There are 17 crystals that contain magnesium to choose from. We look for one with a maximum zone-centre phonon frequency without LO shift of 771.64 cm⁻¹, within 20.00 cm⁻¹. The maximum zone-centre phonon frequency without LO shift is calculated with MACE-MPA-0 in MACE, one candidate at a time.

Each candidate comes with a known mean atomic mass. Here are the values.

```
candidate,mean atomic mass (u)
MgCuSO (Pmmm),33.98
MgMn2CdO4 (Pm),38.82
MgCo6Sn6 (P6/mmm),83.86
MgFeSn2H6 (Amm2),32.36
Mg2Hg3Te5 (Imm2),128.84
K2MgSnO4 (F-43m),35.65
Mg4ZnO5 (I4/mmm),24.26
MgCd6O7 (C2/m),57.91
Mg3CdO4 (C2/m),31.17
Mg2Sb3AsO12 (Cmm2),37.82
Y2Mg3As4 (P-43m),61.16
MgCd2O3 (P-3m1),49.52
Mg6Zn2BN (P4/mmm),30.14
LiMg (CsCl type),15.62
Mg2Zn2CdSe5 (R3m),68.66
MgPd4O8 (R-3m),44.46
MgSnP2 (I-42d),51.24
```

The choice is guided by earlier results for crystals that contain magnesium. In those, the mean atomic mass and the maximum zone-centre phonon frequency without LO shift mostly move in opposite directions. A higher mean atomic mass therefore points to a lower maximum zone-centre phonon frequency without LO shift.

K2MgSnO4 is calculated first. Its maximum zone-centre phonon frequency without LO shift is 814.26 cm⁻¹. The last result is too high. We therefore try Mg2Sb3AsO12, whose mean atomic mass of 37.82 u is higher. This gives 763.59 cm⁻¹. The tolerance is met. We have found the crystal we were looking for.